The aim was to find the pressure at which the volume per atom of MgZnSeS (P3m1) came to 22.524 Å³, within 0.100 Å³. The runs used SevenNet-0 in SevenNet 0.13.0. Only a fixed set of settings was available for the simulations: 0, 1.5, 3 and 6 GPa.

The search began at 0 GPa, which gave 23.403 Å³.

With the current value too high, the search drew on a basic fact: pressure lowers the volume per atom. Following it, the next run was made at 1.5 GPa and gave 22.817 Å³.

That step went the right way but not far enough, so the next run was at 6 GPa, further on. It gave 21.403 Å³.

The last two runs, joined by a straight line, pointed to roughly 2.4 GPa. At 3 GPa, the closest setting on offer, the result was 22.297 Å³.

The target of 22.524 Å³ lay between the results for 1.5 GPa and 3 GPa, two neighbouring settings, but neither came within the tolerance. The closer of the two was 3 GPa, at 22.297 Å³. A straight line between the two results reached the target at about 2.3 GPa.

All of these runs are collected in the following table, in the order they were carried out.

\begin{tabular}{lr}
\hline
pressure (GPa) & volume per atom (Å³) \\
\hline
0 & 23.403 \\
1.5 & 22.817 \\
6 & 21.403 \\
3 & 22.297 \\
\hline
\end{tabular}